The task is to tune the share of Si replaced by Al for HfTiSi4 (C2/m) until its lattice parameter a is 14.035 Å, give or take 0.004 Å. Each run is an r2SCAN calculation in the unnamed plane-wave code. Only 0, 4.17, 6.25 and 12.5 % can be used as settings.

Starting at 12.5 % gives 14.011 Å. As the first run was made at an end of the range and fell short, there is just one direction left to explore. Trying 4.17 % gives 14.074 Å. The runs at 4.17 % and 12.5 % lie on opposite sides of the target. A setting between them, 6.25 %, gives 14.032 Å. This is within the tolerance. The search ends after three runs. An exact value of 14.035 Å would need about 6.10 %, by interpolation between the runs.